Target: a change in volume per atom of -1.412 % within 0.200 % for CdTe (wurtzite). Variable: pressure. Calculations: PET-OMat-S, UPET. Only the settings 0.5, 1, 1.5 and 2 GPa are available for calculation.

The first run is at 2 GPa and gives -4.982 %. Since the first run already sat at an end of the range and came out too low, every remaining candidate lies on one side of it. Next: 1 GPa. Result: -2.745 %.

By a straight line through the last two points, the target lies at about 0.40 GPa. Next run at 0.5 GPa, the nearest possible setting, gives -1.468 %. The result lies within the tolerance around the target -1.412 %. The search stops after three runs.